## Search among crystals with the zinc-blende structure for a given lattice thermal conductivity at 300 K

Goal: find one of 10 crystals with the zinc-blende structure with a lattice thermal conductivity at 300 K of 455.1 W/(m K), within 20.0 W/(m K). Candidates are calculated one by one with PBEsol in Quantum ESPRESSO. Earlier calculations give the Debye temperature of every candidate. The values are listed below.

\begin{tabular}{lr}
\hline
candidate & elastic Debye temperature (K) \\
\hline
SiC & 1146.71 \\
BSb & 469.97 \\
AlSb & 281.78 \\
BeS & 713.86 \\
AlN & 918.80 \\
InAs & 234.17 \\
AlAs & 381.79 \\
ZnO & 383.51 \\
BeO & 1238.44 \\
ZnSe & 273.55 \\
\hline
\end{tabular}

Among crystals with the zinc-blende structure, a higher Debye temperature mostly goes with a higher lattice thermal conductivity at 300 K. Earlier results show this, and the search uses it.

The first candidate is InAs. Its lattice thermal conductivity at 300 K comes out as 24.2 W/(m K). This is too low. So a crystal with a higher Debye temperature is next: SiC, with 1146.71 K. It gives 461.8 W/(m K). With 461.8 W/(m K), SiC meets the target of 455.1 W/(m K). The search used two runs.